At which pressure does the density of ZnAu2GeS4 (I-42m) come to 6.58 g/cm³, within 0.02 g/cm³? This is answered with calculations using PBE in SIESTA 5.4.2. The choice is limited to 0, 1.5, 3, 4.5 and 6 GPa, because runs were possible only at these settings.

We start at 0 GPa, which gives 6.21 g/cm³. Up to this point the value was too low. It is known that pressure raises the density, so the search moved to 3 GPa and obtained 6.47 g/cm³. A straight line through the last two runs reaches the target at about 4.3 GPa. The nearest available setting is 4.5 GPa, which gives 6.59 g/cm³. This is within the tolerance, so the search ended after three runs.